Question: at which strain along [001] under uniaxial stress does the transverse strain of ZrO2 (I4_1/amd) reach 0.31 %, within 0.03 %? We answer this with PET-MAD-S 1.6 calculations in UPET. The list of possible settings is fixed: -1, -0.5, +0.5 and +1 %. Runs at other settings are not possible.

We start at +0.5 %. The result is −0.15 %. The last result is too low. The relevant physics is that a crystal that is stretched in one direction usually shrinks across it. −0.5 % lies on the side this suggests. Its result is 0.17 %. A linear estimate from the last two points puts the target near −0.94 %. We run −1 %, the closest setting. It gives 0.33 %. This matches 0.31 % within the tolerance. No further runs are needed.